The target is a density of 4.67 g/cm³ for NiP2 (C2/c), within 0.01 g/cm³, and the setting to find is the biaxial strain in the (100) plane. The runs used MACE-MPA-0+D3(BJ) in MACE 0.3.16. The setup allows runs at -1.6, -0.8, 0, +0.8 and +1.6 % and at no other settings.

The first setting is −1.6 %. The result is 4.82 g/cm³. The value so far is too high. Since stretching a crystal usually lowers its density, the next run was −0.8 %, which gave 4.77 g/cm³.

A linear estimate through the last two runs gives about +0.80 %. +0.8 % is the nearest setting there, with 4.67 g/cm³. This lies within the tolerance of the target, which ends the search.